### Picking a crystal by its band gap from among crystals that contain oxygen

Using HSE06 in the unnamed code, I searched 12 crystals that contain oxygen for a band gap of 3.449 eV, within 0.200 eV, one calculation at a time. Here is the formation energy of each candidate, as found in earlier calculations.

| candidate | structure | formation energy (eV/atom) |
|---|---|---|
| ZnGeO3 | R-3 | -1.641 |
| KSrHf2O6 | P4/mmm | -2.908 |
| CrWAsO | P4/nmm | -0.830 |
| TiSn3O8 | Immm | -2.037 |
| BaSrHf2O6 | Imm2 | -3.446 |
| Ba2ZrHfO6 | P4/mmm | -3.439 |
| Ba2ScAl3O8 | P3 | -3.185 |
| Y4Cu4Se3SO4 | I4mm | -2.185 |
| Ti4C3O | Cmmm | -1.489 |
| ScTiO3 | Pmn2_1 | -3.262 |
| La2MnZnO6 | R-3 | -2.661 |
| Y3InO | Pm-3m | -1.504 |

To pick the next candidate, I leaned on a pattern seen in earlier results for crystals that contain oxygen: where the formation energy is higher, the band gap is mostly smaller.

The search opens with Y4Cu4Se3SO4, whose band gap turns out to be 2.453 eV.

Falling short of the target, I turned to a crystal with a lower formation energy, La2MnZnO6 at -2.661 eV/atom. It gives 3.382 eV.

That meets the target of 3.449 eV, so this crystal is the one.